The question is which of 14 oxygen vacancies in crystals that contain oxygen has a defect formation energy of 3.3 eV, within 0.1 eV. The defect formation energy was calculated for one candidate at a time, with PBEsol in VASP 6.6.1.

Earlier calculations provide the maximum shift of a host atom for every candidate, as shown in the following table.

| candidate | crystal structure | defect | max. shift of a host atom (Å) |
|---|---|---|---|
| BaTiO3 | C222_1 | O vacancy (site 4 of 5), cell of 29 atoms | 0.39 |
| Ba5SrO6 | C2/m | O vacancy (next to 4 Ba and 2 Sr), cell of 23 atoms | 0.14 |
| Ba2TiMoO6 | P4/mmm | O vacancy (next to 1 Mo and 1 Ti), cell of 29 atoms | 0.13 |
| MgZn5O6 | P3m1 | O vacancy (site 2 of 6), cell of 35 atoms | 0.31 |
| Ti3N2O3 | Cmcm | O vacancy (3-fold site), cell of 47 atoms | 0.32 |
| Li3Ti8O16 | P-4m2 | O vacancy (site 4 of 4), cell of 26 atoms | 0.09 |
| IrRuW2O8 | Cmm2 | O vacancy (site 1 of 4), cell of 23 atoms | 0.46 |
| LaNbO4 | I4_1/a | O vacancy, cell of 23 atoms | 0.18 |
| ReWO6 | Cmmm | O vacancy (site 6 of 6), cell of 23 atoms | 0.29 |
| Zn5CdO6 | R3 | O vacancy (site 2 of 4), cell of 23 atoms | 0.45 |
| Ba3HfTi2O9 | Cm | O vacancy (site 1 of 6), cell of 29 atoms | 0.22 |
| MgSiO3 | Pnma | O vacancy (3-fold site), cell of 39 atoms | 0.12 |
| KNbO3 | R3m | O vacancy, cell of 34 atoms | 0.32 |
| Ta3NbO10 | P1 | O vacancy (site 8 of 10), cell of 27 atoms | 0.12 |

Earlier results for oxygen vacancies in crystals that contain oxygen show that those with a larger maximum shift of a host atom mostly have a lower defect formation energy, and this is used to guide the choice of candidates.

For the first candidate, the O vacancy in Ta3NbO10, the defect formation energy comes out as 6.2 eV. The value is too high. Moving to a larger maximum shift of a host atom, the next candidate was the O vacancy in Zn5CdO6, with 0.45 Å, and it gave 3.3 eV. The result agrees with 3.3 eV, which identifies this crystal as the one sought.